Among 11 crystals that contain aluminium, which one has a static permittivity of 9.85, to within 0.09? Candidates are calculated one after the other with PBEsol in Quantum ESPRESSO. Earlier calculations provide the minimum direct gap for every candidate, as summarised in the following table.

| candidate | structure | minimum direct gap (eV) |
|---|---|---|
| AlInS3 | R3c | 1.719 |
| KAlAgF5 | Pmmm | 3.193 |
| LiAlO2 | R-3m | 6.469 |
| YAl2N3 | P3m1 | 2.630 |
| ScAl2Ga3N6 | P-4m2 | 2.480 |
| Al2Ga2AsP3 | Amm2 | 1.314 |
| AlF3 | R-3c | 7.686 |
| ScAl2N3 | I-4m2 | 2.377 |
| ScAlGa2N4 | P-42m | 2.884 |
| Al5AsP4 | I-4 | 1.828 |
| Al3GaO6 | R-3 | 4.831 |

The selection of candidates is guided by earlier results for crystals that contain aluminium, in which a larger minimum direct gap mostly goes with a lower static permittivity. Starting with ScAl2Ga3N6, the result obtained is 10.45. The value lies above the target. The search therefore moves to ScAlGa2N4, whose minimum direct gap of 2.884 eV is larger, and obtains 10.96. The result for ScAlGa2N4 moved away from the target, contrary to the rule of thumb, which shows that the minimum direct gap is not the only factor. The search continues. As the result is too high, a candidate with a larger minimum direct gap is taken next. For KAlAgF5 (3.193 eV), the calculation gives 9.79. The value agrees with the target of 9.85 within the tolerance, so this crystal is the one being looked for.